Identifying crystals of space group P-3m1 that contain tin with a target shear modulus

From a pool of 13 crystals of space group P-3m1 that contain tin, one candidate at a time is calculated with PBEsol in the unnamed code, with the goal of finding a shear modulus of 29 GPa to within 3 GPa.

The table below gives the formation energy of each candidate, taken from previous calculations.

| candidate | formation energy (eV/atom) |
|---|---|
| Zn2SnS3 | -0.50 |
| Ba3Ti2SnO9 | -2.92 |
| CuAg5Sn6 | -0.02 |
| Mg2SnS3 | -1.10 |
| Ge2SnS3 | -0.34 |
| Ba3TiSn2O9 | -2.62 |
| CoCuSn2 | -0.07 |
| Ba3HfSn2O9 | -2.70 |
| CuAu2Sn3 | -0.18 |
| Cu3AuSn4 | -0.11 |
| SnSiO4 | -1.87 |
| Ba3ZrSn2O9 | -2.68 |
| NiAgSn2 | -0.16 |

Earlier results for crystals of space group P-3m1 that contain tin indicate that those with a higher formation energy mostly have a lower shear modulus, and this trend guides the choice of candidates.

The initial calculation, for Ba3ZrSn2O9, returns a shear modulus of 96 GPa.

As this exceeds the target, a crystal with a higher formation energy is chosen next: CuAu2Sn3, with -0.18 eV/atom, which gives 30 GPa.

This crystal thus satisfies the target, and the search ends after two runs in total.